# Screening crystals with the fluorite structure for a given volume per atom

The task is to find, among 14 crystals with the fluorite structure, a crystal whose volume per atom is 15.257 Å³ within 0.500 Å³. Calculations with PBE in SIESTA treat one candidate after another. The candidates and their known mean atomic masses are as follows.

```
candidate,mean atomic mass (u)
SnO2,50.24
TiO2,26.62
RuSi2,52.41
AlMo2,72.96
LuN2,67.66
HfSe2,112.14
LuH2,59.00
CrH2,18.00
CuRu2,88.56
ZrH2,31.08
HfS2,80.87
ZrO2,41.07
VO2,27.65
NbH2,31.64
```

Previous work on crystals with the fluorite structure shows that their mean atomic masses and volumes per atom mostly increase together, which guides the selection. We begin with VO2. Its volume per atom comes out as 8.985 Å³. To raise the result, we choose LuN2, whose mean atomic mass of 67.66 u is higher. The calculation gives 13.062 Å³. The last two results, joined by a straight line, reach the target at a mean atomic mass of about 89.20 u. Next comes CuRu2, the closest left at 88.56 u, which gives 15.196 Å³. This crystal is therefore the one sought, and the search ends after three runs.